This section searches 9 crystals that contain palladium for one with a maximum atomic spin moment of 3.3 μB to within 0.1 μB, calculating the maximum atomic spin moment of each candidate in turn with r2SCAN in VASP. Lattice parameters and atomic positions come from an earlier relaxation with PBE.

The density of states near the Fermi level of each candidate, known from earlier calculations, is listed below.

```
candidate    structure  DOS within 0.2 eV of the Fermi level (states/eV per atom)
Ni3Pd           P4/mmm                                                      1.343
Fe2CoNi3Pd2       Pmm2                                                      0.481
Mn5Pd3Pt2         P2/m                                                      0.239
Co3Pd2          I4/mmm                                                      0.795
CoPdPt            P3m1                                                      0.920
Fe4Pd             R-3m                                                      0.629
Fe2Pd3          I4/mmm                                                      0.791
FeNiPdPt          Pmmm                                                      0.625
Ni2PdPt           P4mm                                                      0.934
```

Earlier results for crystals that contain palladium show that those with a higher density of states near the Fermi level mostly have a smaller maximum atomic spin moment. This guides the choice of candidates.

The search begins with Co3Pd2, for which the calculated maximum atomic spin moment is 2.1 μB. Too low. Moving to a lower density of states near the Fermi level, Fe2CoNi3Pd2 (0.481 states/eV per atom) is calculated next and gives 3.3 μB. This crystal satisfies the tolerance for the target value 3.3 μB, which ends the search after two runs.